Searching among crystals of three elements for a crystal with a chosen minimum direct gap

Target for this search: a minimum direct gap of 2.8 eV, within 0.2 eV, among 11 crystals of three elements. Candidates are calculated in turn with LDA in GPAW. Before these calculations, all structures were relaxed with HSE06.

Below, each candidate is listed with its known mean atomic mass.

| candidate | mean atomic mass (u) |
|---|---|
| AlBiO3 (Cm) | 57 |
| BaSnF6 (R-3m) | 46 |
| Si2N2O (Cmc2_1) | 20 |
| LiNbO3 (R3c) | 30 |
| Cd2SnO4 (Pbam) | 58 |
| Ca4Bi2O (I4/mmm) | 85 |
| InAlN2 (Pna2_1) | 42 |
| GaAlP2 (P3m1) | 40 |
| VAg3Te4 (P-43m) | 111 |
| Ba2SrS3 (Immm) | 76 |
| K2CO3 (P6_3/mcm) | 23 |

Guiding the choice is a rule from earlier results for crystals of three elements: as mean atomic mass rises, minimum direct gap mostly falls.

1. For the first candidate, VAg3Te4, the minimum direct gap comes out at 0.5 eV.
2. The value lies below the target. A candidate with a lower mean atomic mass is needed. Ca4Bi2O, at 85 u, gives 1.1 eV.
3. Too low. Next is AlBiO3, whose mean atomic mass of 57 u is lower, with a result of 2.7 eV.

The search is complete after three runs, since this crystal meets the target.